The task was to find the pressure at which the lattice parameter c of AlGaIn2N4 (P3m1) reached 10.94 Å, within 0.01 Å. This was answered with calculations using PBE in ABINIT. Runs were limited to 0, 3, 6, 9 and 12 GPa, and the answer was sought among these settings only.

Starting at 3 GPa, the calculation returned 11.00 Å.

The result was too high, and it is known that pressure usually shortens the lattice parameters. The search therefore moved to 6 GPa, which gave 10.94 Å. With this result inside the tolerance, the search was complete after two runs.